The target is a density of 4.27 g/cm³ for AlSb (zinc blende), within 0.01 g/cm³. To find the strain along [110] under uniaxial stress that gives it, runs with PBEsol in VASP were made. At present, runs can be set up at -3, -1.5, 0, +1.5 and +3 % only.

Starting at −1.5 %, the calculation yields 4.24 g/cm³.

It is known that stretching a crystal usually lowers its density. As the current value is too low, the next setting is −3 %, and it gives 4.27 g/cm³.

The target of 4.27 g/cm³ is met within the tolerance, and no further runs are needed.